Dependence of the lattice parameter a of YNiSb (half-Heusler) on pressure

Calculations with PBEsol in GPAW 26.7.0 are used to find the pressure at which YNiSb (half-Heusler) attains a lattice parameter a of 6.206 Å, to within 0.003 Å. Calculations are available only at the settings 0, 1, 2 and 3 GPa.

Starting at 0 GPa, the calculation returns 6.263 Å. The value obtained so far is too high. Since pressure usually shortens the lattice parameters, the next run uses 2 GPa, which gives 6.224 Å. Following a straight line through the two latest results leads to about 2.9 GPa. The nearest setting, 3 GPa, produces 6.206 Å. This value lies within the tolerance of the target, so the search stops here.